## Adjustment of biaxial strain in the (001) plane toward a set volume per atom for SrSnO3 (Imma)

At which biaxial strain in the (001) plane does the volume per atom of SrSnO3 (Imma) come to 14.08 Å³, within 0.03 Å³? This was answered with PBE calculations in VASP 6.6.1. Runs were possible only at -1.5, -0.75, 0, +0.75 and +1.5 %.

The first run, at 0 %, gave 13.79 Å³.

The last value came out too low. As stretching a crystal usually gives it more volume, the appropriate side was clear, and +0.75 % produced 13.93 Å³.

A straight line through the two latest runs gave about +1.55 % for the target, so the next run was at +1.5 %, the closest available. It gave 14.07 Å³.

This was close enough to 14.08 Å³ to end the search. In total it took three runs.

The runs were carried out in the following order.

```
strain (%)  volume per atom (Å³)
0                          13.79
0.75                       13.93
1.5                        14.07
```